Which of 9 crystals of space group R3m has an elastic constant C44 of 44.2 GPa, within 1.0 GPa? The elastic constant C44 is calculated for one candidate at a time, with PET-OMAD-S in UPET 0.3.1. For each candidate, the volume per atom had already been calculated. These values are collected in the table below.

| candidate | volume per atom (Å³) |
|---|---|
| Zn6HgTe7 | 28.9 |
| AlGa4As5 | 22.8 |
| Al4GaAs2P3 | 21.4 |
| In3B4Sb4As3 | 21.8 |
| ZrSiGeC | 18.3 |
| HfNbSiC | 14.5 |
| Ga2In5N7 | 14.3 |
| GeSe | 22.0 |
| W2Si3C5 | 11.2 |

Earlier results for crystals of space group R3m show that those with a larger volume per atom mostly have a lower elastic constant C44. This was used to guide the choice of candidates. First, ZrSiGeC is calculated, giving an elastic constant C44 of 10.2 GPa. With the result too low, W2Si3C5 is taken next, as its volume per atom of 11.2 Å³ is smaller. It gives 66.5 GPa. A straight line through the last two results puts the target at a volume per atom of about 14.0 Å³. Of the remaining candidates, Ga2In5N7 comes closest with 14.3 Å³, and it gives 47.5 GPa. A straight line through the last two results puts the target at a volume per atom of about 14.8 Å³. Of the remaining candidates, HfNbSiC comes closest (14.5 Å³), and it gives 43.7 GPa. The target of 44.2 GPa is matched within the tolerance by this crystal, and the search was closed after four runs.